The target is a band gap of 0.82 eV (within 0.01 eV) for Cs2LiInCl6 (P4/mmm). Calculations with PBEsol in SIESTA locate the required biaxial strain in the (001) plane. Within this study, simulations are restricted to -1.6, -0.8, 0, +0.8 and +1.6 %.

Starting from -1.6 %, the result is 0.78 eV. Here the first setting, taken from one end of the range, gave too low a result. Consequently, the search moves to -0.8 %, which gives 0.82 eV. Agreement with the target of 0.82 eV is within the tolerance, which concludes the search after two runs.